From a set of 11 crystals that contain oxygen, a crystal with a band gap of 1.53 eV, within 0.20 eV, is to be found by successive r2SCAN calculations with VASP. The formation energy of each candidate, as known from earlier calculations, is listed in the following table.

```
candidate   structure  formation energy (eV/atom)
Sr3ZrHfO7        I4mm                      −3.555
Ca2Co2O5       P4/mmm                      −2.040
La3Ti2N3O4      I-4m2                      −2.832
NbSnPb2O6        I4/m                      −1.866
Ta3VO10          Amm2                      −2.847
In2O3           P-4m2                      −1.482
Ba2SrSO6        Fm-3m                      −2.411
HfTiO            P2/m                      −1.937
Zn3CdO4           R3m                      −1.495
La2MgTiO6      P4/mmm                      −3.533
ZrSi3O8         P-4m2                      −3.105
```

Candidates are selected on the basis that, for crystals that contain oxygen, earlier results mostly link a higher formation energy with a smaller band gap.

For Zn3CdO4, chosen as the starting candidate, the band gap is found to be 0.50 eV. A lower formation energy is sought next because the value is too low, and NbSnPb2O6, with a formation energy of −1.866 eV/atom, gives 0.00 eV. For NbSnPb2O6, the deviation from the target increases rather than decreases, which shows that the formation energy is not all that matters. The search proceeds. As the result is too low, La3Ti2N3O4 is calculated next, its formation energy of −2.832 eV/atom being lower. It yields 1.41 eV. This crystal is therefore the one sought, and the search was ended after three runs.